At which biaxial strain in the (0001) plane does the density of TaNb2C3 (P-6m2) reach 8.144 g/cm³, within 0.030 g/cm³? We answer this with PET-MAD-S 1.6 calculations in UPET. The accessible settings are restricted to -1.2, 0, +1.2 and +2.4 %.

The first run, at 0 %, gives 8.514 g/cm³.
The value obtained so far is too high. It is known that stretching a crystal usually lowers its density, so the search moves to +1.2 % and obtains 8.333 g/cm³.
Linear estimation from the two latest runs gives about +2.5 %. The nearest available setting is +2.4 %, which returns 8.161 g/cm³.
The run at +2.4 % gives 8.161 g/cm³, which meets the target of 8.144 g/cm³ after three runs.